How the phonon-limited electron mobility at 300 K in the strained plane of AlInAsP (R3m) depends on biaxial strain in the (0001) plane: status of the search

This part concerns AlInAsP (R3m). Using r2SCAN calculations in VASP 6.6.1, I search for the biaxial strain in the (0001) plane at which its phonon-limited electron mobility at 300 K in the strained plane is 1084.73 cm²/(V s), give or take 90.00 cm²/(V s). The mobility also draws on other calculations: HSE06 bands from VASP, and GGA electron–phonon couplings from Quantum ESPRESSO. I can only run calculations at the following settings: 0, +1, +2 and +3 %.

My first calculation was at +3 %. The result is 2818.94 cm²/(V s). Since the first value, taken at one end of the available settings, was too high, the remaining candidates all lie on a single side. Next comes +1 %, and it gives 2737.95 cm²/(V s). The direction was right, but the step was too short. The next run, further on at 0 %, gives 1100.67 cm²/(V s). That is close enough to the target of 1084.73 cm²/(V s), and the search ends here.